# Which share of S replaced by Se gives In2S3 (Cc) the wanted lattice parameter a

For In2S3 (Cc), the share of S replaced by Se that gives a lattice parameter a of 12.17 Å, within 0.02 Å, is sought here with r2SCAN in the unnamed plane-wave code. Calculations can be carried out only at the following settings: 0, 33.3, 66.7, 83.3 and 100 %.

A first run at 66.7 % yields 12.44 Å. A second run at 33.3 % is needed, as the value is too high and one point does not show the direction. It gives 12.33 Å. Since the last step was too small, the next run goes further, to 0 %, and gives 12.17 Å. This meets the target of 12.17 Å within the tolerance, and no further runs are needed after three runs.

For reference, the complete set of runs is collected here in the order they were made.

| share replaced (%) | a (Å) |
|---|---|
| 66.7 | 12.44 |
| 33.3 | 12.33 |
| 0 | 12.17 |